## Setting the strain along [001] under uniaxial stress to match a wanted volume per atom for TiVO4 (P-42_1m)

We want to find the strain along [001] under uniaxial stress at which TiVO4 (P-42_1m) has a volume per atom of 9.94 Å³, give or take 0.01 Å³. The runs use PBEsol in the unnamed plane-wave code. The settings available for a run are -3, -2, -1 and 0 %, and nothing in between.

Our first setting is −3 %, which gives 9.87 Å³. We know that stretching a crystal usually gives it more volume. With the current value too low, the workflow steps to −2 % and obtains 9.90 Å³.

From the last two runs, a linear estimate lands at about −0.7 %. The closest setting we have is −1 %. There the value is 9.94 Å³. This meets the target within the tolerance. The search took three runs in total.